## Tuning the band gap of GeBi2Te4 (single layer) by strain along the line at right angles to a shortest lattice vector under uniaxial stress

The question addressed here is at which strain along the line at right angles to a shortest lattice vector under uniaxial stress the band gap of GeBi2Te4 (single layer) comes to 0.928 eV within 0.004 eV. Calculations with PBE in GPAW provide the answer. Calculations are available only at the settings -1.6, 0, +0.8 and +1.6 %.

The opening run is made at 0 % and gives 0.965 eV. The result lies above the target. Since one run alone does not indicate the direction, a second run follows at +1.6 %, giving 0.890 eV. A straight line through the last two runs reaches the target at about +0.79 %. The nearest available setting is +0.8 %, which gives 0.931 eV. This satisfies the tolerance, which concludes the search.